## Selecting from crystals of space group I4/mmm that contain copper for a required density

Among 12 crystals of space group I4/mmm that contain copper, we search for one whose density is 6.996 g/cm³ within 0.300 g/cm³. The candidates are calculated one by one with LDA, using GPAW.

Each candidate's mean atomic mass is already available and is shown in the table.

```
candidate	mean atomic mass (u)
AlCu2	51.4
CuAuSn	126.4
SrCu2Se2	74.5
CaCu2Si2	44.7
YCu2Ge2	72.3
KCu2Se2	64.8
Cu3Pt	96.4
Zr2Cu	82.0
NiCuSn	80.3
CuAu2	152.5
ScCu2Si2	45.6
Cu	63.5
```

In crystals of space group I4/mmm that contain copper, as earlier results show, the density is mostly higher when the mean atomic mass is higher. This served as our guide in the search.

The search begins with CaCu2Si2. Its density is 4.834 g/cm³. To bring the value up, we take Cu, which has a higher mean atomic mass (63.5 u). This gives 9.561 g/cm³. The next candidate is chosen with a straight line through the last two results, which meets the target at a mean atomic mass of about 53.3 u. This is closest to AlCu2 (51.4 u), which gives 7.179 g/cm³. This is within the tolerance of the target value, so this crystal is the one we wanted and no further candidates need to be checked.